Screening of films that contain magnesium by electron affinity

A crystal with an electron affinity of 2.5 eV (tolerance 0.1 eV) is sought among 13 films that contain magnesium. Each candidate is calculated in turn, using HSE06 in VASP 6.6.1. The calculations used structures previously relaxed with PBE.

The table below lists the band gap for each candidate, as obtained in earlier calculations.

```
candidate	crystal structure	film	band gap (eV)
MgO(10-10)	P6_3/mmc	18.3 Å	4.5
Mg2AsI(11-20)	R3m	8.8 Å	2.0
Mg2TeSe(10-10)	–	7 Å, Se at the surface	2.3
MgZnCdO3(001)	–	9 Å, Cd at the surface	1.4
MgSiN2(010)	Pna2_1	13.0 Å	4.2
BaCaMg4N4(110)	–	11 Å, Ca at the surface	0.6
MgSnPb4S6(110)	P2/m	3.6 Å	0.8
SrMg2N2(11-20)	P-3m1	5.5 Å	0.9
MgGeN2(11-20)	P3m1	8.1 Å	1.9
Mg3Bi2(11-20)	P-3m1	9.4 Å	0.5
MgZrN2(11-20)	R-3m	9.7 Å	2.4
MgTi2O5(001)	Cmcm	10.1 Å	3.9
Mg4CdO5(010)	Immm	8.8 Å	3.5
```

Previous results show that, for films that contain magnesium, the band gaps and electron affinities mostly move in opposite directions: a larger band gap goes with a smaller electron affinity. The choice was made accordingly.

The first candidate is MgGeN2(11-20). Its electron affinity comes out as 3.8 eV.

This is too high, so a crystal with a larger band gap is taken next: MgO(10-10), with 4.5 eV. It gives 1.8 eV.

A straight line through the last two results puts the target at a band gap of about 3.6 eV. Of those left, Mg4CdO5(010) comes nearest (3.5 eV) and gives 2.5 eV.

This result meets the target of 2.5 eV, so the crystal sought has been found, after three runs.